### Finding the biaxial strain in the (10-10) plane that gives CdZnS2 (P3m1) a chosen density

The task is to find the biaxial strain in the (10-10) plane at which CdZnS2 (P3m1) has a density of 4.25 g/cm³, within 0.01 g/cm³, using MACE-MPA-0 in MACE 0.3.16. The choice is limited to 0, +1, +2 and +3 %, since runs are possible only there.

At 0 %, the first run gives 4.34 g/cm³. +1 % comes next and gives 4.29 g/cm³. It was chosen because the value so far is too high and stretching a crystal usually lowers its density. Through the last two results, a straight line meets the target at about +1.8 %, so the next run is at +2 %. It gives 4.25 g/cm³. This meets the target of 4.25 g/cm³ within the tolerance after three runs.

The complete set of runs, in chronological order, is given in the table.

| strain (%) | density (g/cm³) |
|---|---|
| 0 | 4.34 |
| 1 | 4.29 |
| 2 | 4.25 |